## A crystal with the wanted band gap among crystals that contain magnesium

Goal: among 13 crystals that contain magnesium, find one with a band gap of 2.7 eV (tolerance 0.1 eV). Each candidate is calculated separately in GPAW at the PBEsol level. Listed here: formation energy for every candidate, taken from earlier calculations.

| candidate | structure | formation energy (eV/atom) |
|---|---|---|
| MgMnTe2 | Cm | -0.355 |
| Ba2MgI2Cl4 | I4/mmm | -2.090 |
| MgZn5O6 | R3 | -1.664 |
| MgZrInRu | P4mm | -0.316 |
| Mg3Ni | Cu3Au type | 0.030 |
| Mg11Co2 | I-43m | 0.064 |
| CaMg2BiAs | P3m1 | -0.725 |
| Mg4GeSnO8 | P3m1 | -2.233 |
| Mg3Bi2 | P-3m1 | -0.242 |
| Mg4ZnCdAs4 | Pm | -0.447 |
| MgAlNO | Pmc2_1 | -1.969 |
| Lu2MgTiO6 | P4/mmm | -2.904 |
| Mg6Zn4CdHgO12 | P1 | -1.908 |

Guide for the choice: in earlier results for crystals that contain magnesium, a higher formation energy mostly comes with a smaller band gap.

The first calculation, for Mg3Bi2, gives 0.0 eV. The result lies below the target. The next candidate therefore has a lower formation energy: Mg4GeSnO8, at -2.233 eV/atom, which gives 2.7 eV. That matches. Search done after two runs.